Searching crystals of two elements for a target density

Among 15 crystals of two elements, we want one whose density is 4.69 g/cm³, within 0.40 g/cm³. The density is calculated for each candidate in turn, with r2SCAN in the unnamed plane-wave code.

The table gives the mean atomic mass of each candidate, which is known in advance.

| candidate | mean atomic mass (u) |
|---|---|
| Al2O3 (Cmc2_1) | 20.4 |
| InSb (zinc blende) | 118.3 |
| Ta3Mo (Fm-3m) | 159.7 |
| TaRu3 (P6_3/mmc) | 121.0 |
| TaPt (P4/mmm) | 188.0 |
| SnPb3 (I-42d) | 185.1 |
| TaPd (P4/nmm) | 143.7 |
| Sn3Sb (I-42d) | 119.5 |
| YC2 (I4/mmm) | 37.6 |
| NbN (NiAs type) | 53.5 |
| AlSb (rock salt) | 74.4 |
| PbCl2 (Pnma) | 92.7 |
| RuO2 (rutile) | 44.4 |
| CuSn2 (fluorite) | 100.3 |
| FeMo (CsCl type) | 75.9 |

The choice is guided by earlier results for crystals of two elements, where a higher mean atomic mass usually came with a higher density.

The first candidate is NbN, and its density comes out at 8.19 g/cm³. That is too high, so we move to a crystal with a lower mean atomic mass: YC2, at 37.6 u. It gives 4.49 g/cm³. This crystal fits the requirement, which wraps up the search after two runs.